The aim was to identify, among 10 crystals that contain tantalum, a crystal whose density of states near the Fermi level is 0.8 states/eV per atom to within 0.1 states/eV per atom, with each candidate calculated in turn by PBEsol+SOC in GPAW 26.7.0. All calculations were carried out on structures that had been relaxed beforehand using PBE. The mean atomic mass of each candidate, which was already known, is listed in the following table.

```
candidate  structure  mean atomic mass (u)
Ta3Ge5          Pmmm                113.25
TiTa2NbC4       P2/m                 68.84
TaVMoSi6          P2                 55.15
Ta3As5          Pmmm                114.68
TaNb3C4         Cmmm                 63.46
TaNb2C3       I4/mmm                 67.13
TaMo            Cmmm                138.45
TaNbC2          R-3m                 74.47
ZrTaSi2         Pmmm                 82.09
TaNbP2         P-6m2                 83.95
```

The choice among the candidates is guided by earlier results for crystals that contain tantalum, in which a higher mean atomic mass mostly came with a higher density of states near the Fermi level.

The search starts with TaVMoSi6, which yields a density of states near the Fermi level of 0.4 states/eV per atom. Being too low, this led us to a candidate with a higher mean atomic mass, namely TaMo (138.45 u), for which the calculation gives 0.7 states/eV per atom. The search therefore ends with this crystal, which is the one that was sought.